### Which pressure gives Sb (Pm-3m) the wanted lattice parameter a

The question for Sb (Pm-3m) is which pressure gives a lattice parameter a of 3.084 Å within 0.002 Å. Runs with MACE-MPA-0 in MACE 0.3.16 settle it. Only the settings 0, 0.5, 1 and 1.5 GPa can be computed, and the search is restricted to them.

A first run at 0 GPa yields 3.106 Å.

Setting 1 GPa is tried next and gives 3.084 Å. The choice follows from the last result being too high, since pressure usually shortens the lattice parameters.

That meets the target of 3.084 Å within the tolerance. The search ends after two runs.